In this section, 9 crystals of three elements were searched for one with a mean nearest-neighbour distance of 2.268 Å to within 0.030 Å. The runs were made one after another with PET-MAD-S 1.6 in UPET 0.3.1.

Before the search, the mean atomic mass of every candidate was available. These values are listed in the table that follows.

```
candidate  structure  mean atomic mass (u)
Cr2AlC      P6_3/mmc                  35.7
Ga4AsP3        P-4m2                  55.8
ZrNb3B8       P6/mmm                  38.0
Pb3Te2S        P-3m1                 151.5
Ga5In3N8        P3m1                  50.3
ZnCuPt2      Heusler                 129.8
Zr2NbN3        P-3m1                  52.9
ZrSnO4          Pmmn                  45.7
Al7GaN8         Pmm2                  23.2
```

Previous results had indicated that, among crystals of three elements, a higher mean atomic mass usually meant a larger mean nearest-neighbour distance, and candidates were chosen with this in view.

1. The search began with ZnCuPt2, which gave 2.618 Å.
2. Since the result was too high, the search moved to Zr2NbN3, a crystal with a lower mean atomic mass of 52.9 u. Its value was 2.259 Å.

It was thus the crystal that had been looked for, with a result matching the target of 2.268 Å.